# Search over pressure for a target lattice parameter a in Cr4AlCuS8 (F-43m)

Sought here is the pressure that gives Cr4AlCuS8 (F-43m) a lattice parameter a of 9.622 Å within 0.020 Å. The values come from PBEsol in GPAW 26.7.0. Sampling is restricted to 0, 4, 8 and 12 GPa, with nothing in between.

First run: 0 GPa, giving 9.828 Å. It is known that pressure usually shortens the lattice parameters. With the current value too high, that points to 8 GPa, and the run there gives 9.610 Å. This falls within the tolerance, so the search for 9.622 Å ends with two runs.